Task: pick out, from 9 crystals that contain tellurium, one with a band gap of 0.218 eV (within 0.040 eV). The band gap comes from PBEsol runs in GPAW 26.7.0, one crystal per run. Below is the mean nearest-neighbour distance for each candidate. These values come from earlier calculations.

| candidate | structure | mean nearest-neighbour distance (Å) |
|---|---|---|
| WTeO6 | P2_1/c | 1.900 |
| MnCdTeSe | R3m | 2.618 |
| AlInCdTe2S2 | C2 | 2.444 |
| Ge8TeSe2S5 | Cm | 2.530 |
| WSnTeSe3 | C2/m | 2.594 |
| Ga2Tl2TeSe2S | Fmm2 | 2.618 |
| CdHg2Te3 | Imm2 | 2.808 |
| CdHg2Te3 | I-4m2 | 2.811 |
| Hg6Te3Se2S | P3m1 | 2.673 |

Earlier results for crystals that contain tellurium show a pattern. Those with a larger mean nearest-neighbour distance mostly have a smaller band gap. This guides our choice.

1. Our first choice is CdHg2Te3 (I-4m2). The calculation gives 0.000 eV.
2. This is below the target. Next comes Hg6Te3Se2S, whose mean nearest-neighbour distance is smaller: 2.673 Å. It gives 0.000 eV.
3. That is too low. So we pick a crystal with a smaller mean nearest-neighbour distance: WSnTeSe3, whose mean nearest-neighbour distance is 2.594 Å. It gives 0.000 eV.
4. A smaller mean nearest-neighbour distance should bring the value up. So we try Ge8TeSe2S5, at 2.530 Å. The result is 0.227 eV.

The search ends here. This crystal is the one.